Finding the biaxial strain in the (0001) plane at which VSbSe4 (P6_3/mmc) reaches a target maximum atomic spin moment

For VSbSe4 (P6_3/mmc), the biaxial strain in the (0001) plane is sought at which the maximum atomic spin moment comes to 1.120 μB, with a tolerance of 0.020 μB. Each run is a PBE+D3(BJ) calculation in VASP. Calculations are available only at -3.6, -2.4, -1.2 and 0 %.

The initial run is made at 0 % and gives 1.181 μB. A value that is too high at the extreme setting of the range leaves only one direction open. The search continued with -2.4 % and obtained 0.956 μB.

A straight line through the previous two results crosses the target at about -0.7 %. Taking the nearest available setting, -1.2 %, yields 1.129 μB. The value falls within the tolerance, which ends the search after three runs.

The table below lists all runs described above in the order in which they were carried out.

```
strain (%)  max. spin moment of an atom (μB)
0                                      1.181
-2.4                                   0.956
-1.2                                   1.129
```